At which biaxial strain in the (001) plane does the mean nearest-neighbour distance of TiN (rock salt) reach 2.1154 Å, within 0.0040 Å? We answer this with SevenNet-l3i5 calculations in SevenNet. Settings available for runs: 0, +1.2, +2.4 and +3.6 %. Intermediate values are not covered.

At 0 %, the calculation gives 2.1255 Å. +2.4 % is tried next and gives 2.0919 Å. It was the only direction left, because the first run used an extreme setting and its value was too high. A straight line through the last two runs reaches the target at about +0.7 %. The nearest available setting is +1.2 %, which gives 2.1077 Å. The search ends without a match. The target of 2.1154 Å falls between the results of the neighbouring settings 0 % and +1.2 %, and both miss it by more than the tolerance. +1.2 % comes closest, at 2.1077 Å. Linear interpolation puts the target near +0.7 %.